Consider Sc2GaInO6 (P-3m1). Calculations with rev-vdW-DF2 in VASP 6.6.1 are used to find the biaxial strain in the (0001) plane at which its band gap equals 1.944 eV, to within 0.030 eV. We start from structures that had already been relaxed with PBEsol. Runs are available only at -1.6, -0.8, 0, +0.8 and +1.6 %, and no intermediate settings may be used.

The first run, at 0 %, gives 2.211 eV. We are above the target and do not yet know the direction to move in, so we calculate at +0.8 % as well and get 2.084 eV.

A linear estimate from the last two points puts the target at roughly +1.68 %, so the next run is at +1.6 %, the nearest setting we can use. It yields 1.962 eV. This falls within the tolerance, and with it the search ends after three runs in all.